**Selecting from crystals that contain aluminium by bulk modulus**

The candidates are 13 crystals that contain aluminium. The goal is a bulk modulus of 74 GPa, within 5 GPa. Each candidate is calculated separately with PET-OMat-S in UPET 0.3.1. Earlier calculations provide the starting data. The table lists the formation energy for each candidate.

```
candidate	structure	formation energy (eV/atom)
Al3CuRu2	Cmmm	-0.61
Hf4AlN3	P6_3/mmc	-1.47
YAl2InN4	Pm	-1.01
Al2PdGe2	P-3m1	-0.14
TiNbAl2Ru4	Pmm2	-0.38
AlGa3SbAsP2	Aem2	-0.34
Al2Ga3In3As8	Pm	-0.31
AlGa6SbAs6	Cm	-0.30
Al6AsP2N3	P31m	-0.65
AlIn4BAs5P	Cm	-0.11
Al2GaAsP2	Imm2	-0.51
Sc3Al3In5BN12	P31m	-0.72
Sc2AlInN4	Fmmm	-1.11
```

The choice of candidates is guided by earlier results for crystals that contain aluminium. In these, the bulk modulus is mostly lower when the formation energy is higher.

1. Sc3Al3In5BN12 is calculated first. It gives 146 GPa.
2. The value is too high. Al2PdGe2 is calculated next, because its formation energy of -0.14 eV/atom is higher. The result is 77 GPa.

Al2PdGe2 gives 77 GPa. This meets the target of 74 GPa. The search took two runs.